This section searches 11 crystals that contain germanium for a density of states near the Fermi level of 0.214 states/eV per atom, with a tolerance of 0.010 states/eV per atom. We compute the density of states near the Fermi level of one candidate after another with GFN1-xTB in tblite. Earlier calculations give the volume per atom of each candidate, as the following table lists.

```
candidate          volume per atom (Å³)
Si4GeSnC4 (Imm2)                 13.231
Ge4C (Imma)                      19.459
Si5Ge2Sn (P3m1)                  23.534
SiGe6Sn (R3m)                    25.013
Si5Ge2C (R3m)                    19.718
Si2Ge3C (P3m1)                   19.915
TaSi4Ge2C3 (P3m1)                14.538
Ge3C (R3m)                       18.609
GeC (WC type)                    11.335
Si6GePb (P3m1)                   24.386
Si3Ge2SnC2 (R3m)                 16.554
```

The choice of the next candidate follows a trend seen in earlier results for crystals that contain germanium: a larger volume per atom mostly comes with a lower density of states near the Fermi level. We begin with Si5Ge2Sn, which gives 0.102 states/eV per atom. This result is too low, so we turn to a crystal with a smaller volume per atom: Si5Ge2C, whose volume per atom is 19.718 Å³. It gives 0.082 states/eV per atom. Contrary to the rule of thumb, Si5Ge2C takes us further from the target. The volume per atom alone does not decide the outcome, and the search goes on. Since the result falls short of the target, the next candidate has a smaller volume per atom. We take Si3Ge2SnC2 (16.554 Å³) and find 0.218 states/eV per atom. With this crystal the search reaches its goal. It takes three runs in all.